A maximum zone-centre phonon frequency without LO shift of 335 cm⁻¹, within 20 cm⁻¹, is to be found among 11 crystals of space group Pm. Calculations with PBEsol in VASP are carried out for one candidate at a time.

The table below lists the bulk modulus of the candidates, as obtained in earlier calculations.

```
candidate   bulk modulus (GPa)
MgZnCd2Te4               41.81
Al3BAs2P2                88.77
GaAl3N4                 199.21
YGaIn2N4                136.21
Al3InAs4                 67.70
Al3GaAs2P2               78.37
Al4AsP3                  83.07
Ga2Sb2As3P               35.27
Si3Ge2SnN8              155.10
Ga6Sb3AsP2               62.04
Al2B2PN3                203.04
```

Among crystals of space group Pm, earlier results indicate that the maximum zone-centre phonon frequency without LO shift is mostly higher where the bulk modulus is higher. The candidates are selected with this in mind. The first candidate is Al4AsP3, for which a maximum zone-centre phonon frequency without LO shift of 428 cm⁻¹ is obtained. The value is too high. The next candidate is therefore Ga6Sb3AsP2, whose bulk modulus is lower, at 62.04 GPa, and for which 338 cm⁻¹ is obtained. This crystal meets the target of 335 cm⁻¹ within the tolerance and is thus the one that was sought. The search required two runs.